For BeIBr (Ima2), I searched for the biaxial strain in the (001) plane that gives a mean nearest-neighbour distance of 2.2560 Å within 0.0007 Å, using PET-MAD-S 1.6+D3(BJ) in UPET. The setting can only take the values -3.6, -2.4, -1.2 and 0 %.

First run, at 0 %: 2.2656 Å. The last value is too high, and stretching a crystal usually moves its atoms apart. The next setting is therefore −1.2 %, with a result of 2.2615 Å. From a linear estimate the target lies at about −2.8 %, so next is −2.4 %, the closest available. It gives 2.2579 Å. The change was in the right direction but too small. A run at −3.6 % gives 2.2546 Å. Between −3.6 % and −2.4 % there is no other available setting, and the target, 2.2560 Å, lies between their results without either one being within the tolerance. −3.6 % comes closest with 2.2546 Å. Interpolating linearly gives roughly −3.1 % for the target.